**Finding the share of Si replaced by Ge that gives SiO2 (P6_3/mmc) a target band gap**

At what share of Si replaced by Ge does the band gap of SiO2 (P6_3/mmc) come to 4.8 eV, within 0.1 eV? To find out, we ran LDA calculations in the unnamed plane-wave code at several settings. Only the settings 0, 25, 50, 75 and 100 % are available for runs, so the search is limited to these.

At 50 %, the first calculation yields 4.4 eV. This is too low, and a single run does not tell us which way to go, so a second run is made at 25 %. It gives 4.8 eV. With that, the result sits within the tolerance of the target, and the search closes after two runs.